**Volume per atom and the pressure of CdTe (zinc blende)**

At which volume per atom does the pressure of CdTe (zinc blende) reach -2.1 GPa, within 0.2 GPa? Calculations with r2SCAN+rVV10 in VASP answer this question. Runs are restricted to 32.922, 34.62, 35.624 and 36.662 Å³, and no intermediate settings can be computed.

The search begins at 35.624 Å³, which gives -1.0 GPa. So far the value is too high. Since a smaller volume means a higher pressure, the next setting lies on the side that corrects this, and 36.662 Å³ gives -2.0 GPa. The target of -2.1 GPa is met within the tolerance, and no further runs are needed.